Locating the biaxial strain in the (001) plane at which Ta2VC3 (I4/mmm) reaches the wanted density

Task for Ta2VC3 (I4/mmm): tune the biaxial strain in the (001) plane until the density hits 11.46 g/cm³, within 0.02 g/cm³. All runs use r2SCAN in VASP 6.6.1. The only settings we can calculate are -0.75, 0, +0.75 and +1.5 %.

The run at 0 % gives 11.74 g/cm³. So far the value is too high, and stretching a crystal usually lowers its density. This points to +0.75 % as the next setting. It gives 11.60 g/cm³. From the last two runs a straight line gives roughly +1.50 %. We take +1.5 % as the nearest setting. Result: 11.47 g/cm³. That is within the tolerance. The search takes three runs in total.